Out of 9 single layers, I looked for one with an electron affinity of 3.80 eV, within 0.04 eV. Each candidate was calculated in turn using PW91 in VASP. The crystal structures had already been relaxed with PBEsol before these calculations were done.

For each of the candidates, the band gap is known from previous calculations. These values are given below.

| candidate | band gap (eV) |
|---|---|
| HgGeI4 | 1.018 |
| Al4Ga2Se5S | 2.180 |
| AlClO | 5.937 |
| Al6Se5S | 2.080 |
| CdGeI4 | 1.992 |
| MgGeI4 | 2.463 |
| MoSe2 | 1.585 |
| In12TeSe10S | 1.737 |
| ZnGeI4 | 1.597 |

In earlier results for single layers, the band gap and the electron affinity mostly move in opposite directions, with a larger band gap going with a smaller electron affinity, and this guided the choice.

I began with AlClO, which gives 1.99 eV. The value is below the target, so the next candidate has a smaller band gap. This is Al4Ga2Se5S (2.180 eV), which gives 3.81 eV. The result is within the tolerance of the target, which means this is the crystal being looked for. The search took two runs.